### Dependence of the volume per atom of TaReSi (Ima2) on biaxial strain in the (100) plane

For TaReSi (Ima2), the aim is a volume per atom of 15.09 Å³ within 0.01 Å³, reached by varying the biaxial strain in the (100) plane. The runs use r2SCAN in VASP 6.6.1. Calculations are available only at the settings 0, +0.5, +1 and +1.5 %.

The opening run is made at 0 % and gives 14.92 Å³. It is known that stretching a crystal usually gives it more volume. As the result so far is too low, the search moves to +1 %, where the value is 15.03 Å³.

Following a straight line through the two latest results leads to about +1.55 %. The nearest setting, +1.5 %, produces 15.08 Å³. This value lies within the tolerance of the target, so the search stops here.